The question here: at what biaxial strain in the (110) plane does the density of BaZrO3 (cubic perovskite) reach 6.41 g/cm³, within 0.01 g/cm³? We answer it with PET-OMAD-S calculations in UPET. In this set of calculations, runs are possible at -1.6, -0.8, 0, +0.8 and +1.6 % and nowhere in between.

A first run at 0 % comes out at 6.27 g/cm³. We are too low at the moment. Recall that stretching a crystal usually lowers its density. Following that, we try -1.6 % next, which gives 6.41 g/cm³. That meets the target: at -1.6 %, the value is 6.41 g/cm³, after two runs in total.